Locating a crystal with a given band gap among crystals of three elements

In this exercise, the band gap of 11 crystals of three elements is calculated one candidate at a time, using WC in ABINIT 10.8.3, until one comes within 0.100 eV of 0.984 eV. Each crystal structure was first relaxed with HSE06, and the calculations were then performed on the relaxed structures.

Each candidate is listed below together with its mean atomic mass, which is known in advance.

```
candidate        mean atomic mass (u)
SnSiO4 (P6_3)                    35.1
BaZrN2 (P4/nmm)                  64.1
KNbO3 (P4mm)                     36.0
GaCuS2 (R-3m)                    49.3
AlInAs2 (P3m1)                   72.9
InAlSb2 (P3m1)                   96.3
AuIrTe2 (R-3m)                  161.1
SnSiO4 (F-43m)                   35.1
SrB2C2 (I4/mcm)                  26.7
SnSiO4 (P4_122)                  35.1
SrSnO3 (Imma)                    50.9
```

Among crystals of three elements, a higher mean atomic mass has mostly gone with a smaller band gap in earlier results. This helps us decide which candidate to try.

1. The first candidate is SnSiO4 (F-43m), whose band gap comes out at 3.112 eV.
2. Since the value is too high, we try InAlSb2, whose mean atomic mass is higher at 96.3 u. The result is 0.317 eV.
3. From a straight line through the two most recent results, we need a mean atomic mass of about 81.7 u. AlInAs2, with 72.9 u, is the closest of the remaining candidates and gives 0.458 eV.
4. To bring the value up, we pick a crystal with a lower mean atomic mass: SrSnO3, at 50.9 u. This gives 1.845 eV.
5. A straight line through the last two results puts the target at a mean atomic mass of about 64.6 u. Of the remaining candidates, BaZrN2 comes nearest (64.1 u), and it gives 1.035 eV.

That matches the target of 0.984 eV within the tolerance, and the search is complete after five runs.